**Searching among crystals of space group Cmc2_1 for a given volume per atom**

With r2SCAN in VASP, the volume per atom of 12 crystals of space group Cmc2_1 is calculated in turn to find one within 1.000 Å³ of 7.707 Å³.

Known values of mean atomic mass for the candidates:

```
candidate  mean atomic mass (u)
Cd3SeS2                    80.1
Al3As2P                    43.6
Zn3Te2S                    80.6
Cs2Se3                    100.5
LaTaO4                     64.0
Ni3PtSi4                   60.4
LaY2AlO6                   44.0
PdBi                      157.7
Cs2S3                      72.4
B2O3                       13.9
LaTaSe4                   106.0
Cs2Te3                    129.7
```

Earlier results for crystals of space group Cmc2_1 show that those with a higher mean atomic mass mostly have a larger volume per atom. This guides the choice.

First comes PdBi, which gives 21.529 Å³. The value is too high, so LaTaSe4 is tried next for its lower mean atomic mass of 106.0 u. It gives 26.677 Å³. Against the rule of thumb, LaTaSe4 moved the result away from the target. The mean atomic mass alone does not decide, and the search continues. Since the value was too high, the next candidate had a lower mean atomic mass. This was Al3As2P, with a mean atomic mass of 43.6 u, and it gave 22.035 Å³. This is more than the target, which points toward a lower mean atomic mass. B2O3, with 13.9 u, gives 7.486 Å³. This crystal is the one looked for, found after four runs.